This search targets a shear modulus of 132.4 GPa, within 4.0 GPa, for AlN (zinc blende). The variable is the share of Al replaced by In, and r2SCAN calculations in the unnamed plane-wave code supply each value. Runs are available at 0, 25, 50, 75 and 100 % and at no other settings.

The first run, at 100 %, gives 54.8 GPa. Because the opening run already sits at the end of the range and falls short of the target, the search can only continue in one direction. The next run uses 50 % and yields 84.8 GPa.

The last step helps but does not reach the target. Moving on to 0 % yields 132.2 GPa. This is within the tolerance of the target value, so the search ends.